**Search over biaxial strain in the (001) plane for a chosen minimum direct gap of CdCu2SnO4 (C2/m)**

For CdCu2SnO4 (C2/m) I look for the biaxial strain in the (001) plane that brings the minimum direct gap to 0.82 eV, give or take 0.01 eV, using r2SCAN in VASP. My calculations are restricted to -1.5, -0.75, 0, +0.75 and +1.5 %, so the answer has to come from those runs.

First run at +1.5 %: 0.57 eV. My first run was at one end of the range of settings, and its value came out too low. That leaves only settings on one side, so I ran 0 % next. It gives 0.70 eV. The linear estimate from the last two runs is about −1.38 %. Nearest setting available: −1.5 %. Result: 0.82 eV. That is inside the tolerance, and I need no further runs.